The pressure at which the lattice parameter a of GaBiTeSe2 (P3m1) attains 4.0077 Å, within 0.0020 Å, was located by means of r2SCAN+D3(BJ) calculations in VASP. Runs are available at 0, 0.5, 1 and 1.5 GPa and at no other settings.

The first run was performed at 0 GPa and gave 4.0172 Å.

It is known that pressure usually shortens the lattice parameters. With the current value too high, the search moved to 1 GPa, where the result was 3.9963 Å.

From a linear estimate through the last two runs, the target should be reached at roughly 0.45 GPa. At 0.5 GPa, the closest accessible setting, the value was 4.0069 Å.

With this value inside the tolerance, the search was concluded.